Finding the right number of layers for a target minimum direct gap in HfSe2 (CdI2 type)

My question here is simple: what number of layers brings the minimum direct gap of HfSe2 (CdI2 type) to 2.343 eV, give or take 0.005 eV? To find out, I ran HSE06@PBE calculations in GPAW 26.7.0. All structures were first relaxed with PBE+D3(BJ), and the calculations start from those. I could only run the calculations at 1, 2, 3 and 5 layers, so the answer has to come from those settings.

The first calculation, at 1 layer, comes out at 2.420 eV. At the edge of the available range, the first setting gives a value above the target. The search is thus restricted to one side. Setting 2 layers is tried next and yields 2.367 eV. The direction was right, the distance too short. At 3 layers, further on, I get 2.341 eV. This is within the tolerance, so the search is over.